We determine the pressure for which the band gap of Cs4HfTiCl12 (R-3m) equals 3.62 eV within 0.01 eV, and we do so by running HSEsol calculations in VASP 6.6.1. We first relax all structures with PBEsol and then carry out the calculations on them. Only the settings 0, 2, 4 and 8 GPa are open to us for calculations.

We start at 0 GPa and obtain 3.68 eV. I start at one end of the range, and the result is too high. This leaves settings on one side only. With 4 GPa, the value becomes 3.58 eV. We fit a straight line to the last two runs and find the target at roughly 2.4 GPa. Running at 2 GPa, the nearest available setting, gives 3.62 eV. The result falls within the tolerance, so no further run is needed.